**Selecting from indium-doped crystals that contain sulfur by change in volume per atom**

Among 12 indium-doped crystals that contain sulfur, a crystal with a change in volume per atom of 4.06 %, within 0.20 %, is sought. The candidates are calculated individually with r2SCAN+D3(BJ) in VASP.

Previous calculations give the following distances to the site's neighbours for the candidates.

| candidate | crystal structure | defect | mean distance to neighbours (Å) |
|---|---|---|---|
| ZrSnS4 | P3m1 | In-doped, cell of 24 atoms | 2.6109 |
| Zr2Sn2SeS7 | P3m1 | In-doped, cell of 36 atoms | 2.6195 |
| NbMo3S8 | Pmm2 | In-doped, cell of 24 atoms | 2.5602 |
| PtSeS | P-3m1 | In-doped, cell of 24 atoms | 2.6312 |
| GeSeS | P-3m1 | In-doped, cell of 24 atoms | 2.5680 |
| TaW3S8 | Pmm2 | In-doped, cell of 24 atoms | 2.5552 |
| SiS2 | CdI2 type | In-doped, cell of 27 atoms | 2.5214 |
| VWTe2S2 | P-6m2 | In-doped, cell of 24 atoms | 2.6088 |
| ReWMo2S8 | Pmm2 | In-doped, cell of 24 atoms | 2.5289 |
| ZrSnSe2S2 | P3m1 | In-doped, cell of 24 atoms | 2.6816 |
| Sn4Se5S3 | Cm | In-doped, cell of 24 atoms | 2.6902 |
| TiSnS4 | P-3m1 | In-doped, cell of 24 atoms | 2.5924 |

Earlier results for indium-doped crystals that contain sulfur show that those with a larger distance to the site's neighbours mostly have a smaller change in volume per atom. This relation guides the choice of the next candidate. In-doped ZrSnSe2S2 is calculated first. Its change in volume per atom is -0.08 %. Since the value falls short of the target, the next candidate has a smaller distance to the site's neighbours. This is In-doped NbMo3S8 (2.5602 Å), which yields 4.12 %. Since the value is sufficiently close to the target of 4.06 %, this is the crystal that was being looked for. The search required two runs.